The aim of this series of runs is to find the strain along [0001] under uniaxial stress at which the mean nearest-neighbour distance of SrGaSnH (P3m1) reaches 2.1782 Å, within 0.0004 Å. Each run is an r2SCAN calculation in VASP. The settings available for runs are 0, +1.5, +3 and +4.5 %, and each run uses exactly one of them.

The first run, at +3 %, gives 2.1807 Å. The result up to here was too high. Given that stretching a crystal usually moves its atoms apart, the appropriate next setting was 0 %, and it gave 2.1758 Å. From a straight line through the previous two points, the target should lie at about +1.5 %. The run at +1.5 %, the closest setting available, returns 2.1782 Å. As this lies within the tolerance of the target, the search ended at this point.